For Ga2AsP (P-4m2), the question was at which biaxial strain in the (100) plane its minimum direct gap would equal 1.749 eV, to within 0.010 eV. Runs with HSE06@PBE in GPAW 26.7.0 were made to answer it. The structures used here had previously been relaxed with PBEsol. The calculations were restricted to the settings -0.5, 0, +0.5 and +1 %, and no other values were accessible.

The first value obtained, at +0.5 %, was 1.862 eV. Too high a value had been obtained, and with only one run the direction was unclear. At +1 %, the second run gave 1.752 eV. The result lay within the tolerance of the target, so the search for 1.749 eV was complete after two runs.